### Matching a required effective hole mass within crystals of four elements

Which of 15 crystals of four elements has an effective hole mass of 2.126 mₑ, within 0.070 mₑ? Effective hole mass is calculated for one candidate at a time with PBEsol in VASP. For each candidate, the band gap from earlier calculations is listed below.

| candidate | structure | band gap (eV) |
|---|---|---|
| Al2GaBP4 | Pmm2 | 0.702 |
| Al2Ga2AsP3 | Amm2 | 1.230 |
| La3Y3Ta2O14 | C2 | 3.568 |
| CaZn2Cd3S6 | P3m1 | 1.378 |
| Mg4ZnCd3Te8 | R3m | 1.260 |
| AlGa3SbP3 | Pmm2 | 0.675 |
| KLaGeO4 | P4/nmm | 1.639 |
| Be3CdSe3S | R3m | 2.522 |
| Mg4ZnSnO6 | P-3m1 | 0.561 |
| Mg3CdSeS3 | R3m | 2.298 |
| Rb2CdICl3 | Immm | 2.386 |
| Al4Ga2Sb3P3 | Pm | 0.327 |
| Sc2AlInN4 | Cmmm | 0.830 |
| Al3CuAs2Se2 | P-4m2 | 0.927 |
| Lu2CdSiO6 | R-3 | 3.112 |

Earlier results for crystals of four elements show that those with a larger band gap mostly have a larger effective hole mass. This guides the choice of candidates. For AlGa3SbP3, the first candidate, the calculation gives 0.187 mₑ. This is too low, so a crystal with a larger band gap is next: La3Y3Ta2O14, with 3.568 eV. It gives 2.133 mₑ. The result matches 2.126 mₑ, so this crystal is the one sought. The search ends after two runs.